We run SevenNet 0.13.0 with SevenNet-l3i5 on NiPt3Si3Ge (Pm) and change the pressure until the volume per atom lands on 14.740 Å³, within 0.080 Å³. We can only run calculations at 0, 4, 8 and 16 GPa, so those are the settings we have to work with.

We begin with 0 GPa, which gives 14.979 Å³.

Right now we are too high. Here the physics helps: pressure lowers the volume per atom. That points us to 4 GPa, which gives 14.595 Å³.

We end up stuck between 0 GPa and 4 GPa. They are neighbours, and 14.740 Å³ lies between their results, yet neither is within the tolerance. 4 GPa comes closest with 14.595 Å³. A straight line between the two puts the target at roughly 2.5 GPa.